The question is which biaxial strain in the (010) plane brings the minimum direct gap of Si2SnO6 (C2) to 3.313 eV, within 0.005 eV. Calculations with LDA in VASP 6.6.1 answer it. Before these calculations, each structure was relaxed with PBE. Runs are possible only at -2.4, -1.2, 0, +1.2 and +2.4 %.

The first run, at 0 %, gives 3.272 eV. That is too low. The direction is not yet clear, so a second run follows at −2.4 %. It gives 3.328 eV.

The linear estimate from the last two runs is about −1.8 %. The closest setting on offer is −1.2 %. The result is 3.304 eV. The results for −2.4 % and −1.2 % straddle 3.313 eV. These settings are neighbours. Neither result is close enough. −1.2 % gives the nearest value, 3.304 eV. A straight line between the two results meets the target near −1.7 %.